We look for a crystal among 8 crystals of space group P4_122 with a density of 3.4 g/cm³, to within 0.1 g/cm³. Each run covers one candidate, with PBE in VASP.

Each candidate's mean atomic mass is known beforehand:

```
candidate  mean atomic mass (u)
SiO2                         20
B                            11
Ge                           73
Ta3Mo                       160
P                            31
Si                           28
Sn                          119
MgH2                          9
```

Earlier results show that for crystals of space group P4_122 the mean atomic mass and the density mostly rise together: a higher mean atomic mass, a higher density. The choice follows this rule.

The first calculation, for P, gives 2.1 g/cm³. This is too low, so next is a crystal with a higher mean atomic mass: Sn, with 119 u. It gives 5.5 g/cm³. A straight line through the last two results meets the target at a mean atomic mass of about 65 u, so we calculate Ge, the nearest remaining at 73 u, and get 5.1 g/cm³. The search has ended without a match. The results so far and the search rule put the wanted mean atomic mass between 31 u and 73 u, but no untried candidate falls in that range. The closest result came from P, with 2.1 g/cm³.